It is to be found which of 10 films with (10-10) faces reaches a surface energy of 0.23 J/m² to within 0.04 J/m². For this, PBE calculations in GPAW are run on one candidate at a time.

Below, the candidates are listed together with their mean nearest-neighbour distance, known from earlier calculations.

\begin{tabular}{lrrr}
\hline
candidate & crystal structure & film & mean nearest-neighbour distance (Å) \\
\hline
CoNiTe4(10-10) & P-3m1 & 6.6 Å & 2.508 \\
InCuO2(10-10) & R-3m & 4.8 Å & 1.897 \\
InP(10-10) & wurtzite & 14.5 Å & 2.543 \\
InTe(10-10) & NiAs type & 7.5 Å & 3.068 \\
HfTi2C3(10-10) & P-3m1 & 5.5 Å & 2.024 \\
BP(10-10) & wurtzite & 8.3 Å & 1.909 \\
GaAg2(10-10) & P-62m & 6.8 Å & 2.769 \\
LiAuSn(10-10) & P6\_3/mmc & 16.4 Å & 2.814 \\
ZnO(10-10) & wurtzite & 11.4 Å & 1.943 \\
NiAs(10-10) & NiAs type & 9.5 Å & 2.397 \\
\hline
\end{tabular}

Earlier results for films with (10-10) faces show that those with a larger mean nearest-neighbour distance mostly have a lower surface energy. This trend is used to guide the choice of candidates.

A first calculation was made for InP(10-10), giving 0.52 J/m². The last result lies above the target, which points to a crystal with a larger mean nearest-neighbour distance. GaAg2(10-10), at 2.769 Å, produces 0.74 J/m². The result for GaAg2(10-10) moved away from the target, against the rule of thumb, so the mean nearest-neighbour distance is evidently not all that counts. The search was continued. Since the result was too high, InTe(10-10) was chosen next for its larger mean nearest-neighbour distance of 3.068 Å. A value of 0.21 J/m² was obtained. Since this crystal meets the target, it is taken as the result of the search, which required three runs.